Tuning the minimum direct gap of MoS2 (R3m) by number of layers

This section asks which number of layers gives MoS2 (R3m) a minimum direct gap of 1.73 eV, within 0.01 eV, and answers it with PBEsol calculations in CP2K 2026.2. Relaxation of the crystal structures had been done with PBE+D3(BJ) before the present calculations. Calculations can be done at 1, 2, 3 and 4 layers and at no other setting.

A first calculation at 4 layers yields 1.56 eV. A value that is too low at the outermost setting leaves a single direction open. The search therefore continues with 2 layers and obtains 1.72 eV. The result lies close enough to 1.73 eV, so the search stops after two runs.